The task is to find, among 9 crystals that contain aluminium, a crystal whose maximum zone-centre phonon frequency without LO shift is 353 cm⁻¹ to within 20 cm⁻¹. Candidates are computed one by one with MACE-MPA-0 in MACE 0.3.16. Earlier calculations give the following values of mean nearest-neighbour distance for the candidates.

| candidate | structure | mean nearest-neighbour distance (Å) |
|---|---|---|
| AlGa2AsP2 | P3m1 | 2.393 |
| AlW4C3 | P6_3/mmc | 2.212 |
| Ti2AlGa3O9 | P-3m1 | 1.938 |
| AlGa2Cu3O6 | C2/m | 1.902 |
| ScAl2InS6 | R3 | 2.455 |
| La2TiAl3O9 | Cmmm | 2.007 |
| Al2NiCu | Heusler | 2.529 |
| Y4AlPd4Bi | P4/m | 2.863 |
| AlGaIn2O6 | P-6m2 | 1.982 |

We choose with a rule drawn from earlier results for crystals that contain aluminium: a larger mean nearest-neighbour distance mostly means a lower maximum zone-centre phonon frequency without LO shift. We start with Ti2AlGa3O9, whose maximum zone-centre phonon frequency without LO shift comes out as 903 cm⁻¹. To bring the value down, we pick Al2NiCu, whose mean nearest-neighbour distance of 2.529 Å is larger. This yields 318 cm⁻¹. A straight line through the last two results puts the target at a mean nearest-neighbour distance of about 2.494 Å. Of the candidates left, ScAl2InS6 comes nearest (2.455 Å), and it gives 332 cm⁻¹. The linear estimate from the last two results places the target near a mean nearest-neighbour distance of 2.344 Å. The closest remaining candidate is AlGa2AsP2, at 2.393 Å, which yields 418 cm⁻¹. The search ends without a match. On the results so far and the rule guiding the search, the crystal sought should have a mean nearest-neighbour distance between 2.393 Å and 2.455 Å, yet none of the untried candidates falls in that range. The closest result was that of ScAl2InS6, at 332 cm⁻¹.